At which biaxial strain in the (111) plane does FeSi (P2_13) reach a mean nearest-neighbour distance of 2.276 Å, within 0.001 Å? PBE calculations in Quantum ESPRESSO answer this. Runs can be made at -0.5, 0, +0.5 and +1 % only.

First, at 0 %, the result is 2.272 Å.

Stretching a crystal usually moves its atoms apart. With the value too low, the search moves to +1 %, which gives 2.280 Å.

A linear estimate puts the target at about +0.50 %, so +0.5 % is next and gives 2.276 Å.

This is within the tolerance of the target, so the search ends.